To find which of 11 crystals that contain zinc reached a shear modulus of 15.89 GPa, within 0.70 GPa, candidates were calculated singly with Stillinger-Weber in LAMMPS.

The table below shows the mean nearest-neighbour distance for every candidate, taken from earlier calculations.

```
candidate,structure,mean nearest-neighbour distance (Å)
Zn2Cd2Te2SeS,Amm2,2.5240
ZnHg3Te4,P-4m2,2.7432
Zn5CdTe5Se,P3m1,2.6098
Zn2CdS3,P6_3mc,2.3637
Zn6TeSe3S2,Cm,2.4181
ZnCd2HgS4,P3m1,2.4524
Zn3CdTe4,P3m1,2.6556
ZnCd3HgS5,Cm,2.4570
ZnHg2Te2S,Imm2,2.5976
Zn4Te2SeS,C2,2.4734
ZnHg3TeSe2S,Pm,2.5387
```

Among crystals that contain zinc, a larger mean nearest-neighbour distance had mostly gone together with a lower shear modulus in earlier results. The search made use of this.

The first candidate was Zn2CdS3, with a shear modulus of 34.36 GPa. Since the value was above the target, Zn3CdTe4 was tried next, with a larger mean nearest-neighbour distance of 2.6556 Å. The result was 20.52 GPa. With the result too high, the next pick was ZnHg3Te4, whose mean nearest-neighbour distance was larger at 2.7432 Å. It gave 15.45 GPa. This was the crystal in question, since its value lay within the tolerance of the target.